### Reaching a chosen density in Zn2CdHgS4 (P3m1) by adjusting the biaxial strain in the (0001) plane

This work finds, by PBEsol calculations with GPAW, the biaxial strain in the (0001) plane for which the density of Zn2CdHgS4 (P3m1) equals 5.395 g/cm³ to within 0.010 g/cm³. We considered exclusively the values -1.2, 0, +1.2 and +2.4 %.

Initially, at +2.4 %, the value is 5.232 g/cm³. Because stretching a crystal usually lowers its density, a result that is too low points to +1.2 % as the next setting. This run gives 5.310 g/cm³. From a straight line through the two latest results, the target lies near -0.1 %. We use 0 %, the closest setting, and obtain 5.390 g/cm³. Since this matches the target of 5.395 g/cm³ within the tolerance, no further runs are needed.